# Electron affinity of ThSiO4 (I4_1/amd) as a function of thickness of a film with (110) faces

At which thickness of a film with (110) faces does the electron affinity of ThSiO4 (I4_1/amd) reach 2.492 eV, within 0.010 eV? We answer this with calculations using r2SCAN+D3(BJ)-ATM in the unnamed plane-wave code. The available settings are 5, 7.6, 10.1 and 12.6 Å. Values between them cannot be run.

We start at 10.1 Å. The result is 2.524 eV. The value is above the target. With only one run we cannot tell which way to move, so we try 5 Å. The result is 2.692 eV.

The last step went the wrong way. The next run is on the other side, at 12.6 Å. It gives 2.494 eV. The result meets the target of 2.492 eV within the tolerance. The search stops here.